This section seeks, among 12 crystals of space group I-42d, a crystal whose band gap equals 3.8 eV to within 0.2 eV, with each candidate calculated in turn using HSE06 as implemented in VASP 6.6.1. The crystal structures used in these calculations had previously been relaxed with PBEsol. Each candidate's mean atomic mass is available beforehand and is given in the following table.

```
candidate,mean atomic mass (u)
Al2AsP,40.0
SiO2,20.0
AlCuSe2,62.1
CdCN2,38.1
ZnGeAs2,72.0
TiS2,37.3
LiTlSe2,92.3
MgCdS2,50.2
CaTiN2,29.0
GeO2,34.9
ZnSnP2,61.5
MgTiN2,25.0
```

Previous results for crystals of space group I-42d suggest an opposing trend: where the mean atomic mass is higher, the band gap is mostly smaller, and the search draws on this. Starting with LiTlSe2, the calculation gives a band gap of 1.7 eV. The result is too low, so a candidate with a lower mean atomic mass is needed, and ZnGeAs2, at 72.0 u, gives 1.1 eV. Against the rule of thumb, ZnGeAs2 takes the value further from the target, so the mean atomic mass evidently does not decide the outcome on its own. The search goes on from here. Because the value is below the target, Al2AsP is tried next, since its mean atomic mass of 40.0 u is lower. It returns 2.2 eV. This falls short of the target, and the search therefore turns to a crystal with a lower mean atomic mass, namely SiO2 (20.0 u). Its result is 7.6 eV. A straight line through the last two results puts the target at a mean atomic mass of about 34.1 u. Among the remaining candidates, GeO2 comes nearest, with 34.9 u, and it gives 5.7 eV. The result is too high, so a candidate with a higher mean atomic mass is needed, and CdCN2, at 38.1 u, gives 3.9 eV. With this result, the crystal in question is identified as the one that was sought, after six runs in total.